PBEsol calculations in VASP are used to find the strain along [001] under uniaxial stress that gives Fe2NiRu (P4/mmm) a volume per atom of 11.53 Å³. A result within 0.01 Å³ counts as a match. The choice of setting is limited to 0, +1, +2 and +3 %.

The search starts at +1 %. The result there is 11.57 Å³. A value that is too high calls for a change of setting. It is known that stretching a crystal usually gives it more volume. This points to 0 %. With 0 %, the value is 11.54 Å³. The search ends here, after two runs. The result is within the tolerance.